Determination of the biaxial strain in the (100) plane that yields a prescribed band gap in Cd2SnO4 (Pbam)

At which biaxial strain in the (100) plane does the band gap of Cd2SnO4 (Pbam) come to 2.792 eV, within 0.010 eV? This is determined below with DD-r2SCANH in the unnamed code. The geometries used here had been obtained beforehand by relaxation with HSE06. The settings considered here are restricted to -2.4, -1.2, 0, +1.2 and +2.4 %.

The search is begun at -2.4 %, where 2.982 eV is found. The first calculation used the setting at one end of the range and gave a value above the target. The search was accordingly restricted to the remaining side, where -1.2 % yielded 2.928 eV. The last step went in the right direction but not far enough, so +1.2 % is tried next. It gives 2.796 eV. The result is therefore sufficiently close to the target of 2.792 eV, and no further runs were needed.